The task: find the biaxial strain in its plane at which PbI2 (single layer) has a maximum zone-centre phonon frequency without LO shift of 126.47 cm⁻¹, within 0.40 cm⁻¹. We use PBEsol in GPAW 26.7.0 for each run. The calculations can be done at -1, 0, +1 and +2 %. No other settings are available.

First run: at 0 %, we get 123.43 cm⁻¹. This is below the target. One point alone shows no direction, so we add a run at +1 %. It gives 120.46 cm⁻¹. Draw a straight line through the last two results. It hits the target near -1.0 %. We run at -1 %, the closest setting we have, and get 126.37 cm⁻¹. The search ends here, after three runs, since this result meets the target within the tolerance.